We sought the crystal among 13 crystals that contain niobium whose formation energy is -0.864 eV/atom, within 0.050 eV/atom. The formation energy was calculated for one candidate at a time with optB88-vdW in CP2K. The following table reports, for each candidate, the mean nearest-neighbour distance obtained in earlier calculations.

| candidate | structure | mean nearest-neighbour distance (Å) |
|---|---|---|
| TaNbC2 | Pmm2 | 2.2713 |
| NbSnS4 | P-6m2 | 2.5726 |
| TaNbCN | P-6m2 | 2.2373 |
| NbAlSiC | R3m | 2.2634 |
| TaNbCN | R3m | 2.1886 |
| Zr2NbCN2 | P3m1 | 2.2707 |
| TaNb2N3 | R32 | 2.2333 |
| NbBiTe4 | Imma | 2.9024 |
| NbAlRu2 | Heusler | 2.6869 |
| Ti2Ta3NbC6 | C2 | 2.1943 |
| TaNb | R-3m | 2.8516 |
| ZrNb2RuSi4 | Pm | 2.5463 |
| TaNbB2 | P4/mmm | 2.3066 |

For crystals that contain niobium, earlier results indicate that the formation energy is mostly higher where the mean nearest-neighbour distance is larger. The choice of candidates follows this trend.

1. TaNbCN (R3m) was calculated first and gave a formation energy of -1.027 eV/atom.
2. The value was too low. The next candidate, TaNbC2, has a larger mean nearest-neighbour distance of 2.2713 Å, and it gave -0.300 eV/atom.
3. Drawing a straight line through the last two results gives a mean nearest-neighbour distance of about 2.2071 Å for the target. We chose Ti2Ta3NbC6, at 2.1943 Å, and obtained -0.888 eV/atom.

It is therefore the crystal that was looked for. The search required three runs.